Calculations with HSEsol in VASP were used to determine at which biaxial strain in its plane the ionisation energy of Ge2SeS (single layer) came to 5.33 eV, within 0.03 eV. The crystal structures had been relaxed with PBEsol before these calculations were made. Runs could be performed only at 0, +1, +2 and +4 %.

At 0 %, the first run gave 4.64 eV.

At the outermost setting the value was too low. This left the settings on one side only, and of these +1 % was taken next. It gave 4.82 eV.

Drawing a straight line through the last two results placed the target near +3.8 %. The closest setting available was +4 %, and it gave 5.33 eV.

The result lay within the tolerance of the target, so the search for 5.33 eV was complete after three runs.

The runs were recorded as follows, listed in the order of execution.

| strain (%) | ionisation energy (eV) |
|---|---|
| 0 | 4.64 |
| 1 | 4.82 |
| 4 | 5.33 |